The aim is to find the share of Pb replaced by Sn that gives PbSe (rock salt) a volume per atom of 26.1 Å³, to within 0.1 Å³. Runs with PBEsol in GPAW 26.7.0 settle the question. Runs are available only at the following settings: 0, 25, 50, 75 and 100 %.

The search starts at 25 %, which gives 27.8 Å³. That is too high. One run does not show which way to go, so a second run follows at 75 %. It gives 26.6 Å³. Drawing a straight line through the last two results puts the target near 96 %. The closest setting on offer is 100 %, and it gives 26.1 Å³. That falls within the tolerance, which completes the search in three runs.